Search over strain along [0001] under uniaxial stress for a set volume per atom in Cu6Hg3As4S12 (R3)

For Cu6Hg3As4S12 (R3), at which strain along [0001] under uniaxial stress does the volume per atom come to 20.11 Å³ within 0.02 Å³? This is settled by PBEsol calculations in the unnamed code. For reference, the available settings are -1.5, 0, +1.5 and +3 %, and no others.

A first calculation at -1.5 % comes out at 19.71 Å³. Because stretching a crystal usually gives it more volume, and the current value is too low, +1.5 % is the setting to try next. It gives 19.97 Å³. By a linear estimate the target sits at about +3.1 %, so the next run is at the nearest available setting, +3 %. Result: 20.11 Å³. That is within the tolerance of the target, so the search stops here after three runs.